Finding the strain along [0001] under uniaxial stress that gives MgGeN2 (R-3m) a target transverse strain

We look for the strain along [0001] under uniaxial stress at which MgGeN2 (R-3m) has a transverse strain of 0.06 %, within 0.01 %, and run PET-MAD-S 1.6 calculations in UPET to find it. Runs exist only at the following settings: -1.6, -0.8, +0.8 and +1.6 %.

A first run at +0.8 % returns −0.05 %.

Because the value is too low and a crystal that is stretched in one direction usually shrinks across it, the search chooses −1.6 % next. That run returns 0.13 %.

A straight line through the two latest runs hits the target at roughly −0.67 %. At −0.8 %, the nearest available setting, the result is 0.06 %.

That matches the target of 0.06 % within the tolerance, and the search ends after three runs.